**Looking through crystals of three elements for a given band gap**

The question is which of 14 crystals of three elements has a band gap of 4.74 eV, within 0.20 eV. The band gap is calculated for one candidate at a time with GLLB-SC in GPAW. Structural relaxation was done beforehand with rev-vdW-DF2. Here is the mean atomic mass of each candidate, known beforehand.

```
candidate,mean atomic mass (u)
HgPbS2 (R3m),118.0
AlB2N3 (Amm2),15.1
PbIBr (R3m),138.0
W2TeSe3 (P3m1),122.0
PtSnS4 (P-3m1),73.7
Ca2SO (P-4m2),32.1
GeSnO2 (Cmc2_1),55.8
TlAuI4 (P2_1/c),151.5
Sc2Ge2S5 (P-3m1),43.9
Pb3P2O8 (R-3m),62.4
BSbN2 (P-3m1),40.1
W4Te7S (Pm),138.4
Ge2PBr (Pmn2_1),64.0
Pb4Se3S (Pmm2),137.2
```

Among crystals of three elements, the mean atomic mass and the band gap have mostly moved in opposite directions in earlier results: where the mean atomic mass is higher, the band gap is usually smaller. The search uses this as a guide. First candidate: HgPbS2, with a band gap of 1.49 eV. Since the value is too low, a lower mean atomic mass is needed. Ca2SO has 32.1 u and gives 4.86 eV. With this, the crystal that meets the target of 4.74 eV is found, and the search ends.